### Selection of a crystal with a specified density from crystals that contain scandium

The search concerned 9 crystals that contain scandium. A density of 5.3 g/cm³, with a tolerance of 0.1 g/cm³, was to be found, and the candidates were calculated one at a time at the PBEsol level with VASP 6.6.1. The following table lists the candidates together with their known mean atomic mass.

| candidate | structure | mean atomic mass (u) |
|---|---|---|
| ScMn2BiO6 | R3 | 45.98 |
| ScIn3N4 | Cm | 55.68 |
| La2ScInO6 | P4/mmm | 53.36 |
| YSc4N5 | I4/mmm | 33.88 |
| ScPb3Se4 | Pm-3m | 122.80 |
| Y2Sc5N7 | R-3m | 35.76 |
| LaScTaNbO8 | P2 | 48.81 |
| Sc2CuAgCl8 | P-4 | 45.41 |
| Sc3TaO7 | C222_1 | 38.89 |

In earlier results for crystals that contain scandium, candidates with a higher mean atomic mass mostly showed a higher density as well. The search is directed accordingly.

The search was started with ScMn2BiO6. Its density was found to be 6.7 g/cm³.

A result above the target was obtained, so YSc4N5 was selected, having a lower mean atomic mass of 33.88 u. The calculation gave 4.7 g/cm³.

A linear estimate from the last two results placed the target at a mean atomic mass of about 37.51 u. The nearest candidate left was Sc3TaO7 (38.89 u), which gave 5.6 g/cm³.

Since the last result was too high, a candidate with a lower mean atomic mass was taken. For Y2Sc5N7 (35.76 u), 4.9 g/cm³ was obtained.

The search was ended without a match. From the results obtained so far and the rule by which the search was guided, the mean atomic mass of the wanted crystal is expected to lie between 35.76 u and 38.89 u, but none of the untried candidates falls in that interval. The closest result was obtained for Sc3TaO7, with 5.6 g/cm³.